## Finding a chosen Young's modulus among crystals that contain vanadium

The aim is to find, among 12 crystals that contain vanadium, a crystal whose Young's modulus is 124.11 GPa, to within 10.00 GPa. Candidates are calculated one after the other using PET-OMat-S in UPET. For each candidate, the formation energy is known from earlier calculations:

| candidate | structure | formation energy (eV/atom) |
|---|---|---|
| ScVSi2 | Pmn2_1 | -0.58 |
| Ta2Nb2VC5 | Imm2 | -0.54 |
| TiVMnCu | P4mm | -0.12 |
| Nb2VSi6 | C222 | -0.50 |
| VWB4 | P-6m2 | -0.47 |
| LaVN2 | P4/mmm | -0.55 |
| VCu8 | I4/mmm | 0.10 |
| TaVP2 | P4/mmm | -0.44 |
| TaVIr | Pnma | -0.25 |
| NbV3Si4 | Pmmm | -0.29 |
| Zr2VCN2 | P3m1 | -1.28 |
| Ti3V3C2N4 | C2/m | -1.18 |

In earlier results for crystals that contain vanadium, the ones with a higher formation energy mostly had a lower Young's modulus. This serves as a guide for the search. Starting with TaVIr, the calculation gives 161.52 GPa. Since the result is above the target, a crystal with a higher formation energy comes next. TiVMnCu, at -0.12 eV/atom, gives 123.85 GPa. This is the crystal that was being looked for, so the search ends here.